Finding the strain along [010] under uniaxial stress that gives Si3GeSn2 (Imm2) the uniaxial stress we want

At which strain along [010] under uniaxial stress does Si3GeSn2 (Imm2) reach a uniaxial stress of 1.01 GPa, within 0.20 GPa? I worked this out with PBEsol calculations in GPAW. Only -2, -1, +1 and +2 % are available as settings for these runs.

Starting at +2 %, the calculation gave 2.07 GPa.

With the current value too high, and given that more stretching needs more tensile stress, the sensible next step was −1 %. It produced −1.12 GPa.

The last two runs, joined by a straight line, point to roughly +1.0 %. I used +1 %, the closest available, and it gave 1.07 GPa.

This lands close enough to the target of 1.01 GPa, and the search ended after three runs.

All of the runs above are collected here in the order I ran them.

```
strain (%)  uniaxial stress (GPa)
2                            2.07
−1                          −1.12
1                            1.07
```